Locating the strain along [1-100] under uniaxial stress at which ZrTaCN (P3m1) reaches a target volume per atom

Using the unnamed code with r2SCAN+D3(BJ)-ATM, we locate the strain along [1-100] under uniaxial stress at which ZrTaCN (P3m1) reaches a volume per atom of 11.766 Å³ to within 0.020 Å³. The available settings are limited to -2.4, -1.2, 0, +1.2 and +2.4 %.

A first run at 0 % gives a value of 11.849 Å³. So far the result is too high. From physics, stretching a crystal usually gives it more volume. This points to -2.4 %, and the run gives 11.689 Å³.

From a straight line through the two most recent runs, the target lies at roughly -1.2 %. At -1.2 %, the closest available setting, we find 11.768 Å³. This satisfies the tolerance, and the search concludes.